Among 12 crystals that contain tin, a crystal with a longitudinal speed of sound of 4.9 km/s within 0.1 km/s is sought. The candidates are calculated one after another with PET-OMAD-S in UPET 0.3.1. The following table lists the candidates together with their mean nearest-neighbour distance, taken from earlier calculations.

```
candidate            mean nearest-neighbour distance (Å)
Si4SnC5 (Cm)                                        1.91
W2MoSn6 (C222)                                      2.88
Cu2ZnSnS4 (I-42m)                                   2.30
Lu2Au2GeSn (P3m1)                                   2.77
Hf4Ni4GeSn3 (P-43m)                                 2.57
AuPdSn8 (C222)                                      2.79
Si2Ge3Sn (P3m1)                                     2.45
MgSnO3 (R-3)                                        2.04
Mg4Cu4Sn3Sb (P-43m)                                 2.66
CdSnSb2 (I-42d)                                     2.80
ZrSnS4 (I-4)                                        2.41
SnPbSe2 (P4/mmm)                                    3.01
```

The choice of candidates was guided by earlier results for crystals that contain tin, according to which those with a larger mean nearest-neighbour distance mostly show a lower longitudinal speed of sound.

Calculation of W2MoSn6 as the first candidate yields 4.5 km/s.

This result is too low, so a crystal with a smaller mean nearest-neighbour distance is taken next: CdSnSb2, with a mean nearest-neighbour distance of 2.80 Å. It gives 3.6 km/s.

The value for CdSnSb2 does not follow the rule of thumb and lies further from the target. Other factors besides the mean nearest-neighbour distance must therefore play a role, and the search goes on. To raise the result, a crystal with a smaller mean nearest-neighbour distance is selected: Hf4Ni4GeSn3 (2.57 Å). Its calculation yields 4.6 km/s.

Linear estimation based on the previous two results points to a mean nearest-neighbour distance of about 2.50 Å. Accordingly, Si2Ge3Sn, with 2.45 Å, is calculated next, giving 4.8 km/s.

This crystal is therefore the one that was sought, and the search was concluded after four runs.